Task: among 11 crystals that contain indium, find one with a formation energy of -1.8363 eV/atom, within 0.0700 eV/atom. Each candidate is calculated separately with r2SCAN in VASP 6.6.1.

Before starting, look at the mean nearest-neighbour distance of the candidates, which earlier calculations provide:

```
candidate          mean nearest-neighbour distance (Å)
InTl7Te4 (P3m1)                                  3.172
GdInN2 (R-3m)                                    2.401
Zn2Al3InO8 (R-3m)                                1.943
Ga3InP4 (P-43m)                                  2.394
In2Au2SnSb (Amm2)                                2.861
In2BP3 (Imm2)                                    2.185
ScAlGaInAs4 (Pm)                                 2.512
In2O3 (Pbcn)                                     2.146
In4Au3Sn2 (P3m1)                                 2.858
Hf5InN6 (C2/m)                                   2.255
ZrAlInC (P-6m2)                                  2.410
```

To pick the next candidate, we use a trend seen in earlier results for crystals that contain indium: a larger mean nearest-neighbour distance mostly comes with a higher formation energy.

The search begins with InTl7Te4, whose formation energy is -0.3390 eV/atom. With the value above the target, ScAlGaInAs4 is chosen for its smaller mean nearest-neighbour distance of 2.512 Å. It yields -0.5935 eV/atom. Since the result is too high, we pick a crystal with a smaller mean nearest-neighbour distance, namely Zn2Al3InO8 (1.943 Å), and get -2.6054 eV/atom. A straight line through the last two results puts the target at a mean nearest-neighbour distance of about 2.161 Å. Among the candidates left, In2O3 comes nearest (2.146 Å), and it gives -1.8392 eV/atom. That is within the tolerance, so this crystal is the answer, found after four runs.